## What share of Au replaced by Co brings Au (fcc) to the wanted mean nearest-neighbour distance

Problem: find the share of Au replaced by Co for which the mean nearest-neighbour distance of Au (fcc) is 2.615 Å, within 0.020 Å. Method: calculations with PET-OMat-S, carried out in UPET 0.3.1. Runs are possible at 0, 25, 50, 75 and 100 % and at no other setting.

The search begins with a run at 25 %, which gives 2.860 Å.

Since the result is too high and one point alone does not give a direction, a second run follows at 0 %. The result is 2.938 Å.

The last step went the wrong way, so the next run is at 50 %, on the other side. It gives 2.718 Å.

A straight line through the last two runs reaches the target at about 73 %. The nearest available setting is 75 %, which gives 2.616 Å.

This is within the tolerance of the target, so the search ends here.